# Screening crystals of space group I-42m by volume per atom

We ask which of 10 crystals of space group I-42m has a volume per atom of 15.4 Å³, within 0.5 Å³. We compute the volume per atom for one candidate at a time with PBE in VASP.

For guidance, the known mean atomic mass of each candidate appears below.

```
candidate   mean atomic mass (u)
ZnAl2Se4                    62.2
Zn2AlCuSe4                  67.1
Al2GaBN4                    23.8
NaScZr2O6                   34.6
SrTi2SnO6                   39.8
VCu3O4                      38.2
KLi2PS4                     26.5
TiCu4S4                     47.8
MnCu2SnTe4                 101.4
Cr3P                        46.7
```

In earlier results for crystals of space group I-42m, a higher mean atomic mass usually accompanies a larger volume per atom. Candidates are chosen with this in mind.

Cr3P is calculated first. The result is 11.5 Å³. The result undershoots. A higher mean atomic mass should help, so we take ZnAl2Se4 (62.2 u). It returns 24.7 Å³. A linear estimate from the last two results suggests a mean atomic mass near 51.3 u. The closest remaining candidate is TiCu4S4, with 47.8 u. Its result is 17.6 Å³. A total of three runs did not yield the wanted crystal. The search rule, together with these results, points to a mean atomic mass between 46.7 u and 47.8 u. None of the untried candidates has a mean atomic mass within these bounds. The result closest to the target was that of TiCu4S4, at 17.6 Å³.